**Tuning the volume per atom of Al (fcc) through the pressure**

For Al (fcc), the pressure is varied until the volume per atom reaches 13.96 Å³ within 0.20 Å³. Each run is an LDA calculation in the unnamed code. The data set covers -2, -1, 0, 0.9, 2.1, 4.5, 9, 15, 22.5 and 30 GPa and no intermediate settings.

Starting at 4.5 GPa gives a value of 15.05 Å³. The value so far is too high. Since pressure lowers the volume per atom, the next run uses 30 GPa, which gives 12.70 Å³. The last two runs, joined by a straight line, point to about 16.33 GPa. The nearest setting available is 15 GPa, and it gives 13.84 Å³. This is within the tolerance, so the search ends here.